We looked among 10 crystals that contain oxygen for one whose band gap came to 1.60 eV, within 0.10 eV, calculating one candidate after another with r2SCAN in Quantum ESPRESSO. Before these calculations, the crystal structures had been relaxed with PBE+D3(BJ). Before the search, the mean atomic mass was on hand for all candidates:

```
candidate,structure,mean atomic mass (u)
MgZrO3,P4mm,32.71
HgO,Imm2,108.29
BaZrI2O2,P4mm,85.73
PtO2,P6_3mc,75.69
HgO,Pnma,108.29
HgO,zinc blende,108.29
LiHO,Cmcm,7.98
ZnO,P6_3/mmc,40.69
PtO2,CdI2 type,75.69
ZnO,zinc blende,40.69
```

The choice of candidates drew on a pattern seen earlier in crystals that contain oxygen: where the mean atomic mass was higher, the band gap was mostly smaller. First came LiHO, and its band gap turned out to be 4.33 eV. Since the value was above the target, PtO2 (P6_3mc) was tried next, with a higher mean atomic mass of 75.69 u. The result was 1.64 eV. With that result, the search had found its crystal after two runs.